We look for a crystal among 10 films with (001) faces with an ionisation energy of 8.204 eV, to within 0.200 eV. Each candidate is calculated separately, using HISS in the unnamed code. The crystal structures were relaxed beforehand with HSE06, a different method from the one used for these values.

We start from the band gap of the candidates, taken from earlier calculations and collected in the table below.

```
candidate       crystal structure    film  band gap (eV)
BaTiS4(001)                  C2/c   8.3 Å          2.742
BaMoO4(001)                I4_1/a   6.3 Å          6.416
GeN2(001)                    Pa-3   9.4 Å          2.917
GaBiO3(001)                  Pcca  14.9 Å          3.548
Ba2CuP2O8(001)               C2/m  13.2 Å          4.722
Ca2PN3(001)                  Cmce  11.2 Å          3.931
Ag2SeO4(001)                 Fddd  12.5 Å          3.471
ScVO4(001)                 I4_1/a   7.9 Å          4.754
Bi2SO2(001)                  Pnnm   5.7 Å          1.270
SrGeF6(001)                 Fm-3m  12.6 Å          9.358
```

Earlier results for films with (001) faces show that those with a larger band gap mostly have a higher ionisation energy. This guides which candidate to try next. We start with BaMoO4(001), which gives 8.568 eV. The result is above the target. We move to a crystal with a smaller band gap, ScVO4(001) at 4.754 eV, and obtain 9.599 eV. The result for ScVO4(001) does not follow the rule of thumb and moves away from the target. We keep in mind that the band gap is not the only factor and go on. Since the value is too high, we pick Ag2SeO4(001), whose band gap is smaller at 3.471 eV. The calculation gives 8.078 eV. Its result is within the tolerance, so the search stops here with this crystal as the answer.